The aim was to find the biaxial strain in its plane for which the minimum direct gap of GeSnBi4Te8 (single layer) equals 0.86 eV to within 0.01 eV. To this end, PBE calculations were run with VASP. The crystal structures had been relaxed beforehand with r2SCAN. No runs can be carried out except at 0, +1.2, +2.4 and +3.6 %.

At 0 %, a value of 0.99 eV was obtained in the first run. A value above the target was obtained in the first run, which used a setting at one end of the range. The search is therefore continued on the one remaining side, with +2.4 %. The result is 0.90 eV.

A straight line through the last two runs reaches the target at about +3.5 %. The nearest available setting, +3.6 %, was used next and gave 0.86 eV. The target of 0.86 eV is thus met within the tolerance, and the search is ended after three runs.

In the table below, each run described above is given in the order of execution.

<table>
<tr><th>strain (%)</th><th>minimum direct gap (eV)</th></tr>
<tr><td>0</td><td>0.99</td></tr>
<tr><td>2.4</td><td>0.90</td></tr>
<tr><td>3.6</td><td>0.86</td></tr>
</table>